This section determines the share of Se replaced by S at which the lattice parameter c of Bi2TeSe2 (R-3m) reaches 9.9469 Å, within 0.0100 Å, using r2SCAN+D3(BJ) calculations in VASP. Runs can be carried out at 0, 33.3, 66.7, 83.3 and 100 %, and at no other setting.

The opening run is made at 0 % and gives 10.2345 Å. The value from the first run, made at the end of the available range, is too high. The search accordingly moves to the settings that remain on one side, beginning with 33.3 %, which gives 10.1507 Å. The value moved toward the target without reaching it, and the search continues further at 66.7 %, which gives 10.0532 Å. Continuing in the same direction, the next run at 100 % gives 9.9455 Å. With the result inside the tolerance, the search is complete after four runs. Interpolation between the runs places a value of exactly 9.9469 Å at about 99.6 %.